For KFe2S6 (Fd-3m), the net spin moment per atom is to be brought to 0.41 μB, within 0.01 μB, by varying the pressure. Calculations with PBE in GPAW 26.7.0 supply the values. Only the settings 0, 2, 4 and 8 GPa can be computed.

Run one is made at 0 GPa and gives 0.45 μB.

A value too high at the extreme setting leaves settings on one side only. Of these, 2 GPa comes next. Its result is 0.41 μB. The search ends here, after two runs. The result is within the tolerance.